## Crystals of space group I-4m2: locating a crystal with a chosen volume per atom

The goal is a volume per atom of 23.629 Å³, within 0.500 Å³. We test 11 crystals of space group I-4m2 one by one, using PBEsol in VASP 6.6.1.

The mean atomic mass is known for every candidate. It is listed below.

<table>
<tr><th>candidate</th><th>mean atomic mass (u)</th></tr>
<tr><td>ZrTiSe4</td><td>75.8</td></tr>
<tr><td>Zn2BeSe3</td><td>62.8</td></tr>
<tr><td>Zn2HgSe2S</td><td>86.9</td></tr>
<tr><td>Cd3Se2S</td><td>87.9</td></tr>
<tr><td>CsGaF4</td><td>46.4</td></tr>
<tr><td>HfSiO4</td><td>45.1</td></tr>
<tr><td>Sc2H2C</td><td>20.8</td></tr>
<tr><td>Sr4MgTi3O10</td><td>37.7</td></tr>
<tr><td>Be4CdS5</td><td>30.9</td></tr>
<tr><td>ZrMnC</td><td>52.7</td></tr>
<tr><td>TiSiSn2O8</td><td>36.8</td></tr>
</table>

Among crystals of space group I-4m2, those with a higher mean atomic mass mostly have a larger volume per atom, according to earlier results. The search uses this trend.

A first calculation, for CsGaF4, gives 19.682 Å³. Since the value is too low, we try Zn2BeSe3. Its mean atomic mass of 62.8 u is higher. The result is 20.507 Å³. Since this is too low, a crystal with a higher mean atomic mass is taken next: ZrTiSe4, with a mean atomic mass of 75.8 u, which gives 23.535 Å³. This is the crystal sought. In total, three runs were made.